**Search over share of Sc replaced by Y for a target density of Sc2InN3 (P4/mmm)**

At which share of Sc replaced by Y does the density of Sc2InN3 (P4/mmm) reach 5.820 g/cm³, within 0.040 g/cm³? r2SCAN+rVV10 calculations in the unnamed plane-wave code answer this. The available settings are 0, 12.5, 62.5, 87.5 and 100 %, and no others.

At 62.5 %, the first result is 6.348 g/cm³. The value exceeds the target. To find the direction, a second run is made at 12.5 %. It gives 5.928 g/cm³. The target is still not reached after a step in the right direction, so the next run is at 0 %: 5.814 g/cm³. The result is close enough to 5.820 g/cm³, and the search ends here. Interpolation between runs puts the exact value of 5.820 g/cm³ at about 0.7 %.

Table of the runs described above, in the order made:

| share replaced (%) | density (g/cm³) |
|---|---|
| 62.5 | 6.348 |
| 12.5 | 5.928 |
| 0 | 5.814 |